At which biaxial strain in the (10-10) plane does Sc3AlInN5 (R3m) reach an in-plane stress of −7.185 GPa, within 0.700 GPa? We answer this with r2SCAN calculations in VASP 6.6.1. Runs can only be done at -1.5, -0.75, +0.75 and +1.5 %.

At −0.75 %, the first result is −3.509 GPa. The value so far is too high. Since more stretching needs more tensile stress, the next run uses −1.5 %, which gives −7.281 GPa. The target of −7.185 GPa is thus met within the tolerance after two runs.